Finding the thickness of a film with (11-20) faces that gives KClO3 (R3m) the wanted minimum direct gap

Goal: find the thickness of a film with (11-20) faces at which KClO3 (R3m) has a minimum direct gap of 5.65 eV, give or take 0.01 eV. Method: r2SCAN in the unnamed code. The runs are limited to the following settings: 8.6, 11.4, 14.3 and 17.1 Å.

Starting at 14.3 Å gives 5.71 eV. Above target. To see which way to go, the next run is at 11.4 Å, with 5.81 eV. That step went the wrong way. Trying 17.1 Å on the other side gives 5.65 eV. This one is inside the tolerance, and the search ends with three runs.